Controlling the maximum zone-centre phonon frequency without LO shift of AlBN2 (R3m) through the strain along [0001] under uniaxial stress

To locate the strain along [0001] under uniaxial stress giving a maximum zone-centre phonon frequency without LO shift of 1010.88 cm⁻¹ (within 2.00 cm⁻¹) for AlBN2 (R3m), a series of PBEsol calculations was run in VASP 6.6.1. The grid of settings comprised -1, -0.5, 0, +0.5 and +1 % only.

At 0 %, the initial calculation yielded 1021.72 cm⁻¹. The value was too high. To establish which way to proceed, a second run was carried out at -1 %, with the result 1040.77 cm⁻¹. The straight line through the previous two runs crossed the target at about +0.57 %. At +0.5 %, the setting nearest to this, the value was 1012.03 cm⁻¹. This was within the tolerance, and the search ended.